WMoSe2S2 (P-6m2): matching a target density through the strain along [1-100] under uniaxial stress

In this example we wanted to know at which strain along [1-100] under uniaxial stress the density of WMoSe2S2 (P-6m2) reached 7.57 g/cm³, within 0.01 g/cm³. We answered this with PBE+D3(BJ) calculations in GPAW 26.7.0. We could only run calculations at -1, -0.5, 0, +0.5 and +1 %, so we limited the search to these settings.

Our first run was at 0 %. It gave 7.52 g/cm³. We were too low at this stage. Since stretching a crystal usually lowers its density, we moved to −0.5 %, on the side that should correct this. That run gave 7.54 g/cm³. A linear estimate from the last two runs put the target near −1.25 %. We used −1 %, the closest setting we could take, and obtained 7.57 g/cm³. The value lay within the tolerance, and the search was complete after three runs.